### Searching crystals with the Heusler structure for a given lattice parameter a

Out of 13 crystals with the Heusler structure, which one has a lattice parameter a of 7.0683 Å, to within 0.0500 Å? I calculated the candidates one by one with PET-OMat-S in UPET. As a guide, the mean atomic mass of all candidates is listed here.

| candidate | mean atomic mass (u) |
|---|---|
| Ti2NiIr | 86.66 |
| V2RuMo | 74.73 |
| Li2AgGe | 48.59 |
| Mn2FeSn | 71.11 |
| AlNi2Ge | 54.25 |
| YTlAu2 | 171.81 |
| Mn2CrSn | 70.15 |
| TiCo2Bi | 93.68 |
| TaV2W | 116.67 |
| Sc2CuAg | 65.33 |
| CrRu2Si | 70.56 |
| In2NiSn | 101.76 |
| VCo2Si | 49.22 |

Earlier results for crystals with the Heusler structure suggest that a higher mean atomic mass usually goes with a larger lattice parameter a, and we use that to guide the choice.

For the first calculation I took Sc2CuAg. The result is 6.7022 Å.

This is too low. Going to a higher mean atomic mass leads to TiCo2Bi, at 93.68 u, which gives 6.2257 Å.

The result for TiCo2Bi moved away from the target, against the rule of thumb, so the mean atomic mass is not the only thing that matters here. Since the result is too low, I moved to a crystal with a higher mean atomic mass, namely YTlAu2 (171.81 u), which gives 7.1023 Å.

This crystal matches the target within tolerance, which ends the search.